## SiP2O7 (P2_1/c): the share of P replaced by As needed for a wanted volume per atom

Using PBEsol in VASP, I look for the share of P replaced by As at which SiP2O7 (P2_1/c) reaches a volume per atom of 10.11 Å³, within 0.06 Å³. I can run calculations only at the following settings: 0, 25, 50, 75 and 100 %.

Run one, at 75 %: 10.42 Å³. Too high so far. I probe 25 % to see which way the value moves, and obtain 9.81 Å³. A straight line through the last two runs reaches the target at about 50 %. The nearest available setting is 50 %, which gives 10.13 Å³. The value is close enough to 10.11 Å³, so I end the search after three runs.